**Finding a crystal with a target maximum lasting d-shell moment among crystals that contain oxygen**

Which of the 11 crystals that contain oxygen has a maximum lasting d-shell moment within 0.07 μB of 1.90 μB? I calculated the candidates in turn with PBEsol+DMFT, using w2dynamics. Before these calculations, the structures were relaxed with a different method, r2SCAN. DMFT describes the paramagnet at 600 K. Listed here is the maximum instantaneous d-shell moment of each candidate, as obtained in earlier calculations.

```
candidate                  max. instantaneous moment of a d shell (μB)
LuCuO3 (cubic perovskite)                                         0.95
PdRhO2 (R-3m)                                                     1.03
SrLaFe2O5 (P4/mmm)                                                4.35
ZnCuSi2O6 (R3)                                                    0.97
NiCu3O4 (Fmmm)                                                    1.85
ZnGa2In2CuO8 (Pm)                                                 0.97
Mg4ZnNi3O8 (P-6m2)                                                1.92
LaNiO3 (R-3c)                                                     1.34
TiGeO4 (F-43m)                                                    1.21
Ca3HfMoO7 (I4mm)                                                  1.89
LaTiAl2O6 (P4/mmm)                                                1.27
```

The choice of the next candidate is guided by earlier results for crystals that contain oxygen, in which a larger maximum instantaneous d-shell moment mostly coincided with a larger maximum lasting d-shell moment.

1. For the first candidate, Ca3HfMoO7, the maximum lasting d-shell moment comes out as 1.00 μB.
2. Since the result is below the target, I chose a crystal with a larger maximum instantaneous d-shell moment, namely Mg4ZnNi3O8 (1.92 μB), which gave 1.90 μB.

The result agrees with 1.90 μB, which identifies this crystal as the one sought.